# Screening crystals of space group P3m1 by their longitudinal speed of sound

Our task is to find a crystal. It should have a longitudinal speed of sound of 5.62 km/s, within 0.20 km/s. The candidates are 13 crystals of space group P3m1, and we calculate them one by one with PET-OMat-S in UPET 0.3.1.

Earlier calculations give the volume per atom of each candidate. The table below lists these values.

| candidate | volume per atom (Å³) |
|---|---|
| SiGe2 | 22.58 |
| MgSiN2 | 11.10 |
| Mn5HgTe4Se2 | 30.89 |
| Cd6TeSe5 | 30.92 |
| Al2SbAs | 26.79 |
| NiPd2PtSi2 | 14.60 |
| Ca2PH | 24.69 |
| GaInAs2 | 26.77 |
| LaZnAuBi2 | 30.71 |
| Ni5Pt3Si4 | 12.77 |
| Si5C | 16.84 |
| CoRh | 12.71 |
| ZnCd2Hg3Te6 | 35.52 |

Earlier results for crystals of space group P3m1 show a trend. Those with a larger volume per atom mostly have a lower longitudinal speed of sound. We use this to guide our choice. The search starts at Mn5HgTe4Se2. There the longitudinal speed of sound is 3.09 km/s. This falls short of the target. Next we look for a smaller volume per atom. We take SiGe2, whose volume per atom is 22.58 Å³. It yields 5.59 km/s. This crystal fits. The search is over.